The aim is to find the share of S replaced by Se at which the volume per atom of ZnS (zinc blende) reaches 21.0 Å³, to within 0.2 Å³. This is determined from calculations with PBE in VASP. Calculations are available only at 0, 25, 50, 75 and 100 %.

The initial calculation, at 100 %, returns 23.6 Å³. With the first result too high at an end of the range, only one side of the settings was left to try. Setting 75 % came next and yielded 22.7 Å³. A linear estimate from the last two runs puts the target at roughly 28 %. The closest setting available is 25 %, and it gives 21.0 Å³. This meets the target within the tolerance, so the search is complete after three runs.